## The biaxial strain in the (0001) plane at which HfAl2CdO6 (P-3m1) reaches a target mean nearest-neighbour distance

This section records a search for the biaxial strain in the (0001) plane that brings the mean nearest-neighbour distance of HfAl2CdO6 (P-3m1) to 1.919 Å, with a tolerance of 0.001 Å. All runs use PBEsol in SIESTA 5.4.2. Calculations are available only at the following settings: -1.5, 0, +1.5 and +3 %.

At 0 %, the first run yields 1.916 Å. It is known that stretching a crystal usually moves its atoms apart. With the current value too low, the next run therefore uses +3 % and returns 1.923 Å.

A straight line through the last two runs reaches the target at about +1.3 %. The nearest available setting is +1.5 %, which gives 1.919 Å. As this falls within the tolerance, the search is complete.